We determine, through calculations with AM05 in SIESTA 5.4.2, the biaxial strain in the (100) plane at which the band gap of W3MoO12 (P4) equals 0.553 eV within 0.004 eV. The calculations start from structures that had already been relaxed with PBEsol. Runs were possible at -3.6, -2.4, -1.2 and 0 % and at no other settings, which limits the question to these points.

A first calculation at 0 % gives 0.535 eV. With the first run at a limit of the range and its value too low, the search could move in one direction only. It turned next to -2.4 %, and the result was 0.579 eV. Following a linear estimate of about -1.0 % from the last two runs, we take the closest available setting, -1.2 %, which gives 0.552 eV. The value is therefore acceptable, and the search concludes after three runs in total.